# Tuning the lattice parameter c of Sr2IrO4 (I4/mmm) by pressure

Which pressure gives Sr2IrO4 (I4/mmm) a lattice parameter c of 12.5555 Å, within 0.0070 Å? Runs with PET-MAD-S 1.6 in UPET are used to find it. Runs are available only at 0, 1.5, 3 and 4.5 GPa.

At 0 GPa, the first run gives 12.6488 Å.

The last result was too high. The next setting was chosen on the side indicated by a known effect. That effect is that pressure usually shortens the lattice parameters. With 1.5 GPa, the value is 12.5989 Å.

A straight line through the last two runs reaches the target at about 2.8 GPa. The nearest available setting is 3 GPa. It gives 12.5520 Å.

This value lies close enough to the target of 12.5555 Å. The search is complete.